Locating a prescribed band gap among crystals of space group Cc

We seek, among 8 crystals of space group Cc, one whose band gap is 0.312 eV within 0.050 eV, calculating the band gap of one candidate at a time with PBE in PySCF 2.15.1. The crystal structures were relaxed beforehand with PBEsol.

Each candidate, with its mean atomic mass, which is already known:

| candidate | mean atomic mass (u) |
|---|---|
| Ag2PbTe3 | 134.29 |
| SiGe | 50.36 |
| Ag2SiTe3 | 104.44 |
| AlIn2As3 | 80.23 |
| BaPCl | 67.92 |
| Al3As2P | 43.63 |
| LiAsSe2 | 59.95 |
| Al3AsP2 | 36.30 |

Earlier results for crystals of space group Cc show that those with a higher mean atomic mass mostly have a smaller band gap. This guides the choice among the candidates.

First candidate: SiGe, with a band gap of 0.517 eV.

Since the last result is too high, the next candidate has a higher mean atomic mass: BaPCl, at 67.92 u, giving 0.567 eV.

Against the rule of thumb, BaPCl moved the result away from the target. Mean atomic mass alone does not decide, and the search goes on. Since the last result is too high, the next candidate has a higher mean atomic mass: AlIn2As3, at 80.23 u, giving 0.411 eV.

The result exceeds the target. Next: Ag2SiTe3, whose mean atomic mass is higher (104.44 u). Result: 0.314 eV.

This meets the target of 0.312 eV, so the search ends with this crystal.